At which strain along [001] under uniaxial stress does the elastic constant C13 of B2PN (P-4m2) reach 104 GPa, within 2 GPa? Calculations with PBEsol in Quantum ESPRESSO answer this. We can compute the crystal only at 0, +1.5, +3 and +4.5 %.

The first run, at 0 %, gives 118 GPa. No setting lies past the first one, and that first run gives a value that is too high. The search therefore turns to the remaining side and tries +3 %, which produces 90 GPa. A linear estimate places the target around +1.5 %. We take the nearest setting, +1.5 %, and obtain 104 GPa. That is within the tolerance, so the search stops here.

Here are all the runs, in the order they were made.

| strain (%) | C13 (GPa) |
|---|---|
| 0 | 118 |
| 3 | 90 |
| 1.5 | 104 |